At which pressure does the effective electron mass of ZrHf2TiO8 (R3m) attain 2.41 mₑ, within a tolerance of 0.01 mₑ? This question is addressed by PBE calculations in the unnamed code. Runs could be performed exclusively at 0, 2, 4, 6 and 8 GPa, and no intermediate settings were considered.

The search starts at 0 GPa and returns 2.69 mₑ. A result that is too high at the outermost setting leaves only one direction open. The subsequent run therefore used 2 GPa, for which the value was 2.58 mₑ. The straight line through the preceding two runs meets the target at roughly 5.1 GPa. At the nearest available setting, 6 GPa, the result is 2.46 mₑ. From a linear estimate through the last two points, the target is expected near 7.7 GPa. We therefore run at 8 GPa, the closest available setting, and obtain 2.41 mₑ. At 8 GPa, the result of 2.41 mₑ satisfies the target of 2.41 mₑ, concluding the search after four runs.